The task: find the strain along [010] under uniaxial stress at which Ta2O5 (Pmm2) has a density of 8.54 g/cm³, within 0.01 g/cm³. We calculate with PBEsol in the unnamed code. Runs are available at -3.6, -2.4, -1.2 and 0 % and at no other setting, so the answer must be one of these.

We start with 0 % and obtain 8.49 g/cm³. The last value is too low, and stretching a crystal usually lowers its density. So we step to −2.4 %, where the calculation returns 8.61 g/cm³. We fit a straight line to the last two runs and read off about −1.0 %. The run at −1.2 %, nearest to that, gives 8.55 g/cm³. This result meets the target within the tolerance, and the search ends.

All runs from the steps above appear below, listed in the order we made them.

| strain (%) | density (g/cm³) |
|---|---|
| 0 | 8.49 |
| −2.4 | 8.61 |
| −1.2 | 8.55 |